Formation energy as a selection criterion for crystals that contain silicon

A formation energy of -0.6218 eV/atom, within 0.1000 eV/atom, is the target of this search among 14 crystals that contain silicon. For each candidate, the formation energy is obtained from a separate PBEsol calculation in ABINIT.

Before the search, the mean atomic mass of each candidate is already available, as shown in the following table.

```
candidate   structure  mean atomic mass (u)
LaYSi2O7           C2                    36
ZrTiSi4          Amm2                    42
SiO2            I-42d                    20
TaNbMoSi6      P222_1                    60
HfSiO4          P-4m2                    45
SiSn3C4         P-43m                    54
NaLiSi4N6          Cm                    19
HfSiGe2           R3m                    88
Zr3SiO8          R-3m                    36
GaSiPbH          P3m1                    77
TiWSi2           Imm2                    72
CoSi         P6_3/mmc                    44
ZrSi3Ge2C2       P3m1                    43
Ti3AlSi         Pm-3m                    40
```

Earlier results for crystals that contain silicon show that those with a higher mean atomic mass mostly have a higher formation energy. This is used to guide the choice of candidates.

The first candidate is CoSi, for which a formation energy of 0.0583 eV/atom is obtained.

The last result exceeds the target. A candidate with a lower mean atomic mass is therefore calculated: LaYSi2O7 (36 u), which yields -3.2792 eV/atom.

From the last two results, a linear estimate points to a mean atomic mass of roughly 42 u. Among those left, ZrTiSi4 is closest with 42 u. It returns -0.7032 eV/atom.

With this result inside the tolerance, the crystal is identified as the one sought, after three runs.